We sought the crystal among 10 films with (10-10) faces whose surface energy is 2.60 J/m², within 0.10 J/m². The surface energy was calculated for one candidate at a time with PET-OMAD-S in UPET 0.3.1.

The following table reports, for each candidate, the mean nearest-neighbour distance obtained in earlier calculations.

| candidate | crystal structure | film | mean nearest-neighbour distance (Å) |
|---|---|---|---|
| MgSc2N(10-10) | P6_3/mmc | 13.9 Å | 2.398 |
| Nb2CN(10-10) | R-3m | 3.6 Å | 2.053 |
| CdTe(10-10) | wurtzite | 11.9 Å | 2.768 |
| Mg2Zn3SnSe3S3(10-10) | P31m | 18.1 Å | 2.410 |
| CuSn(10-10) | NiAs type | 3.5 Å | 2.536 |
| GaAs(10-10) | wurtzite | 13.8 Å | 2.428 |
| GaN(10-10) | wurtzite | 5.5 Å | 1.846 |
| TaNbC2(10-10) | R-3m | 5.5 Å | 2.051 |
| NbCrGe(10-10) | P-62m | 17.4 Å | 2.491 |
| KTlCl2(10-10) | P-3m1 | 7.5 Å | 2.968 |

Among films with (10-10) faces, a larger mean nearest-neighbour distance mostly goes with a lower surface energy, according to earlier results. We use this to guide the search. The first candidate was CuSn(10-10), with a surface energy of 0.79 J/m². To raise the result, the next candidate needed a smaller mean nearest-neighbour distance. TaNbC2(10-10), with 2.051 Å, gave 3.57 J/m². Since the value was above the target, we chose a crystal with a larger mean nearest-neighbour distance. The choice was MgSc2N(10-10), at 2.398 Å, which gave 1.35 J/m². The value was too low. The next candidate, Nb2CN(10-10), has a smaller mean nearest-neighbour distance of 2.053 Å, and it gave 2.52 J/m². It is therefore the crystal that was looked for. The search required four runs.